Using LDA in VASP, we calculate the pressure of Ag (Pm-3m) at several settings of the volume per atom, looking for the one that gives 44 GPa within 3 GPa. Runs are available at 14.745, 16.322, 16.646, 17.064, 17.806, 18.172, 18.549, 20.032, 20.774 and 20.831 Å³ and at no other settings.

To begin, we try 16.322 Å³. The result is 19 GPa. The result is too low, and a smaller volume means a higher pressure. Following that, we choose 14.745 Å³ for the next run and obtain 45 GPa. This result is close enough to the target, so the search stops after two runs.